The question is this. At what thickness of a film with (11-20) faces does the density of states near the Fermi level of WC (WC type) reach 0.752 states/eV per atom, within 0.020 states/eV per atom? We answer it with PBE calculations in CP2K 2026.2. We can only run the calculations at 4.4, 5.8, 7.3 and 8.8 Å.

A first calculation at 8.8 Å gives 0.392 states/eV per atom. Starting at an extreme setting gave a value that was too low. Only one direction is now open. The next run uses 5.8 Å and returns 0.598 states/eV per atom. Closer, but not there yet. Going further, to 4.4 Å, gives 0.741 states/eV per atom. The target is met, so the search finishes.